Dependence of the density of Mg3Zn5O8 (Pm) on share of Mg replaced by Cd

Calculations with AM05 in SIESTA 5.4.2 were used to find the share of Mg replaced by Cd at which Mg3Zn5O8 (Pm) has a density of 5.119 g/cm³, within 0.080 g/cm³. The calculations are limited to 0, 33.3, 66.7 and 100 %.

The first run, at 66.7 %, gave 5.706 g/cm³. Since one run alone gives no direction and the value was too high, a second run followed at 33.3 %. It yielded 5.154 g/cm³. This lies within the tolerance of the target value. No further runs are needed.